We seek, among 9 films with (001) faces that contain selenium, a crystal whose ionisation energy is 4.47 eV to within 0.08 eV. Each candidate is calculated in turn using PBEsol in Quantum ESPRESSO.

Earlier calculations give the following values of mean nearest-neighbour distance for the candidates.

```
candidate       crystal structure                     film  mean nearest-neighbour distance (Å)
Pb3SeS2(001)                 Immm                   12.7 Å                                 2.79
CdSe2O5(001)                 C2/c                   10.4 Å                                 1.77
ZrGeSeO3(001)                   –  10 Å, Se at the surface                                 1.94
Co2GeSeS2(001)               P2_1                   11.1 Å                                 2.21
Os3Te2Se4(001)                  –   9 Å, Te at the surface                                 2.42
PbSe(001)               rock salt                   15.3 Å                                 2.93
CaSe(001)               rock salt                    5.9 Å                                 2.89
Ti3SeO5(001)                    –  14 Å, Se at the surface                                 1.88
Si5Se2O8(001)                   –   9 Å, Se at the surface                                 1.68
```

For films with (001) faces that contain selenium, earlier results indicate that the ionisation energy is mostly lower where the mean nearest-neighbour distance is larger. The choice of candidates follows this trend.

A first calculation, for Si5Se2O8(001), yields an ionisation energy of 6.48 eV. The value exceeds the target, so the choice moves to a larger mean nearest-neighbour distance. Pb3SeS2(001) (2.79 Å) gives 4.53 eV. The result meets the target of 4.47 eV, so this is the crystal that was looked for.